**Search over biaxial strain in the (001) plane for a given volume per atom in LaLuAl2O6 (I-42m)**

The aim is to find the biaxial strain in the (001) plane at which the volume per atom of LaLuAl2O6 (I-42m) comes to 10.717 Å³, within 0.030 Å³, using r2SCAN calculations in the unnamed plane-wave code. The accessible settings are limited to 0, +1, +2 and +3 %, and no intermediate values can be run.

The search starts at 0 %, which gives 10.401 Å³. At this stage the value is too low. Given that stretching a crystal usually gives it more volume, +1 % is the setting to try next, and it gives 10.532 Å³. The last two runs, joined by a straight line, put the target near +2.4 %. +2 % is the closest available setting and gives 10.667 Å³. Since the last step was too small, the next run goes further, to +3 %, and gives 10.805 Å³. Results for the neighbouring settings +2 % and +3 % lie on either side of the target of 10.717 Å³, and both miss the tolerance. Closest is +2 %, which gives 10.667 Å³. A linear estimate between the two puts the target at about +2.4 %.